The maximum zone-centre phonon frequency without LO shift of TiAl3 (I4/mmm) depends on the biaxial strain in the (001) plane. The setting at which it reaches 364.45 cm⁻¹, within 2.00 cm⁻¹, is located here by calculations with LDA in VASP 6.6.1. Only the settings -0.75, 0, +0.75 and +1.5 % are accessible to calculation.

Starting at 0 %, one obtains 354.05 cm⁻¹. The result lies below the target. To establish which way to move, a second run is made at +0.75 %, yielding 343.26 cm⁻¹. According to a straight line through the last two points, the target lies at about −0.72 %. Of the available settings, −0.75 % is nearest. It yields 365.00 cm⁻¹. This value lies within the tolerance, so no further runs are needed.